How we picked a crystal by its density of states near the Fermi level from crystals that contain indium

We had 8 crystals that contain indium and wanted one with a density of states near the Fermi level of 0.46 states/eV per atom, give or take 0.01 states/eV per atom. Each candidate took its own LDA calculation in Elk, one after the other. The structures we used had already been relaxed with PBE+D3(BJ), a different method from the one used here.

The table below gave the mean atomic mass of each candidate, known before the search started.

| candidate | mean atomic mass (u) |
|---|---|
| InTe (rock salt) | 121.21 |
| In2Te3 (R-3m) | 122.49 |
| InAuSeS (P3m1) | 105.71 |
| InS (zinc blende) | 73.44 |
| InSe (rock salt) | 96.90 |
| InSe (zinc blende) | 96.90 |
| InSe (NiAs type) | 96.90 |
| VInP2Br2 (P-6m2) | 64.59 |

The choice was guided by earlier results for crystals that contain indium, where those with a higher mean atomic mass mostly had a lower density of states near the Fermi level. First up was InSe (zinc blende). Its density of states near the Fermi level was 0.59 states/eV per atom. To bring the value down, the next pick had a higher mean atomic mass. It was InTe, whose mean atomic mass was 121.21 u, and the result was 0.46 states/eV per atom. This was the crystal we wanted, so we stopped there.